Finding the pressure that gives Li2Te (antifluorite) a chosen minimum direct gap

Using HSE06@PBE in GPAW, I searched for the pressure at which Li2Te (antifluorite) has a minimum direct gap of 4.22 eV, with a tolerance of 0.03 eV. The geometries come from an earlier relaxation with PBEsol. For this part of the report, the only settings that could be modelled were 0, 1.5, 3 and 4.5 GPa.

The search began with a run at 0 GPa, giving 4.02 eV. The first run used the setting at one end of the available range, and the value it gave was too low. This meant that only the settings on one side of it were left to try, so the next run used 1.5 GPa, which gave 4.24 eV. As this falls within the tolerance, no further runs were needed. Interpolation between the runs places exactly 4.22 eV at about 1.36 GPa.